At which biaxial strain in the (001) plane does InP (zinc blende) reach a band gap of 0.325 eV, within 0.006 eV? We determine this by PBE calculations with VASP. Each run must use one of the settings -0.5, 0, +0.5 and +1 %. Other settings are not available.

The starting point is 0 %, with a result of 0.441 eV. The value is above the target. A single run does not show the direction, so we try +1 % next and obtain 0.329 eV. This lies within the tolerance around the target of 0.325 eV, so the search ends after two runs.